Calculations with PBEsol in SIESTA 5.4.2 are used to identify which of 10 films that contain copper reaches a maximum atomic spin moment of 3.1 μB, within 0.1 μB, by taking the candidates one at a time.

The density of states near the Fermi level of every candidate is already known from earlier calculations, as the following table shows.

| candidate | crystal structure | film | DOS within 0.2 eV of the Fermi level (states/eV per atom) |
|---|---|---|---|
| Co6Cu(11-20) | R-3m | 6.1 Å | 1.1 |
| MnAl2Cu(110) | P4/mmm | 4.0 Å | 0.6 |
| ZrTiCu(001) | – | 11 Å, Ti at the surface | 1.0 |
| Ni6CuPt(111) | – | 8 Å, Pt at the surface | 1.6 |
| CoCuRu(001) | – | 11 Å, Ru at the surface | 1.0 |
| CoCu(11-20) | WC type | 3.7 Å | 1.1 |
| CrCuSe2(11-20) | R3m | 3.7 Å | 0.5 |
| CoCuAg2(100) | Ama2 | 4.3 Å | 1.0 |
| SrMnCuAs2(100) | I-4m2 | 8.1 Å | 0.3 |
| CoNiCu2(110) | Pmmm | 8.1 Å | 1.1 |

In earlier results for films that contain copper, a higher density of states near the Fermi level has mostly been accompanied by a smaller maximum atomic spin moment. We use this trend to decide which of the candidates to examine.

The first candidate is CoCuAg2(100), and its maximum atomic spin moment comes out as 1.7 μB.

Being below the target, the result points toward a lower density of states near the Fermi level, so we calculate CrCuSe2(11-20) (0.5 states/eV per atom) and find 3.1 μB.

This is within the tolerance around the target of 3.1 μB, so the crystal sought has been found.